## Screening films with (001) faces by surface energy

Which of 11 films with (001) faces has a surface energy of 2.0 J/m², within 0.1 J/m²? We calculated the surface energy one candidate at a time with rigid-ion Morse in LAMMPS 22 Jul 2025. The table below lists the mean nearest-neighbour distance of each candidate, as known from earlier calculations.

```
candidate      crystal structure    film  mean nearest-neighbour distance (Å)
Al2Si2O7(001)               C2/c   4.4 Å                               1.5934
BaGeO3(001)           P2_12_12_1   6.4 Å                               1.9007
TiO2(001)               I4_1/amd   4.9 Å                               1.9199
Al4SiO8(001)                C2/m  22.1 Å                               1.7256
MgO(001)               rock salt  12.6 Å                               2.1164
MgZn2O3(001)                Immm   4.5 Å                               2.0524
Ba2TiO4(001)              I4/mmm  13.5 Å                               2.2113
Mg2ZnO3(001)                C2/m   5.7 Å                               1.9915
GeSnO4(001)               P2_1/c   7.4 Å                               1.8426
MgZr2O5(001)                Cmcm  10.4 Å                               2.0135
Al2O3(001)                  C2/m  21.7 Å                               1.7283
```

The choice is guided by earlier results for films with (001) faces, in which a larger mean nearest-neighbour distance mostly came with a lower surface energy.

A first calculation for MgZr2O5(001) yields a surface energy of 2.5 J/m².

This is too high, so we turned to a crystal with a larger mean nearest-neighbour distance: Ba2TiO4(001), whose mean nearest-neighbour distance is 2.2113 Å, gives 0.6 J/m².

Joining the last two results by a straight line suggests a mean nearest-neighbour distance of roughly 2.0656 Å. The closest remaining candidate is MgZn2O3(001), at 2.0524 Å, which yields 2.0 J/m².

This is within the tolerance, so the crystal sought has been found after three runs.